The question is at which biaxial strain in the (001) plane the strain normal to the plane of Y3ZnTlP4 (P-43m) reaches -1.1 %, within 0.2 %. We answer it with WC calculations in SIESTA. Only the settings -1.6, -0.8, +0.8 and +1.6 % can be used here, so any value in between has to be judged from these runs.

Starting at +1.6 %, we obtain -1.6 %.
The current value is too low, and a crystal that is stretched in a plane usually gets thinner across it. This points to -0.8 % as the next setting. The run gives 0.8 %.
The last two runs suggest, by a straight line, a setting of about +1.10 %. At +0.8 %, the closest available, the result is -0.8 %.
Between the neighbouring settings +0.8 % and +1.6 % the result passes through the target of -1.1 %, but neither setting lands inside the tolerance. The best available is +0.8 %, giving -0.8 %. A straight-line estimate places the crossing near +1.10 %.